# The longitudinal speed of sound we want: a search through crystals of space group P4/mmm

I search 10 crystals of space group P4/mmm for a longitudinal speed of sound of 6.22 km/s, within 0.09 km/s. Each candidate gets its own PBE calculation in the unnamed code. I start from the known mean atomic mass of the candidates, listed here.

```
candidate  mean atomic mass (u)
Li2MgSb                      40
Ni2AuSn                     108
Sn2AsP                       86
LaZr2CuO6                    48
TaAlRu2                     103
CaMgTi2P4                    36
ZnGaCu2                      66
MgZnS2                       38
SrCaTa2O6                    59
AlGaFe2                      52
```

I let earlier results for crystals of space group P4/mmm guide the choice. In those, the longitudinal speed of sound is mostly lower where the mean atomic mass is higher.

For Sn2AsP, the first candidate, the longitudinal speed of sound comes out at 4.34 km/s.

Too low, so I move to a lower mean atomic mass. Li2MgSb has 40 u and comes out at 4.73 km/s.

Since the result lies below the target, I pick CaMgTi2P4, whose mean atomic mass is lower at 36 u. It gives 6.93 km/s.

Too high, so I move to a higher mean atomic mass. MgZnS2 has 38 u and comes out at 6.23 km/s.

That is within the tolerance, so this is the crystal the search was for.